Among 10 single layers that contain sulfur, I looked for one with a minimum direct gap of 0.4 eV, give or take 0.1 eV. Each candidate was calculated separately with PBEsol in VASP.

Earlier calculations give the following mean nearest-neighbour distance for the candidates:

| candidate | mean nearest-neighbour distance (Å) |
|---|---|
| TiSn3S8 | 2.51 |
| Hf2TiSe3S3 | 2.49 |
| Ga2Sb2Te3S3 | 2.45 |
| Mo3Se2S4 | 2.42 |
| In2Sb2Te3S3 | 2.70 |
| GeSnBi4S8 | 2.72 |
| GeSeS | 2.46 |
| W2TeS3 | 2.45 |
| Pb3SO6 | 1.89 |
| BeAl2S4 | 2.23 |

Among single layers that contain sulfur, the earlier data show mean nearest-neighbour distance and minimum direct gap mostly moving in opposite directions: a larger mean nearest-neighbour distance usually means a smaller minimum direct gap. The choice of candidates follows that.

The first candidate is Hf2TiSe3S3, and its minimum direct gap comes out at 0.7 eV.

Too high. Moving to a larger mean nearest-neighbour distance, the next candidate is TiSn3S8 (2.51 Å), which gives 0.9 eV.

TiSn3S8 went in the opposite direction to what the mean nearest-neighbour distance suggested, so the mean nearest-neighbour distance is only a rough guide. Since the result is above the target, I picked a crystal with a larger mean nearest-neighbour distance, In2Sb2Te3S3 with 2.70 Å, and got 0.4 eV.

This crystal fits 0.4 eV, which means the search is over after three runs.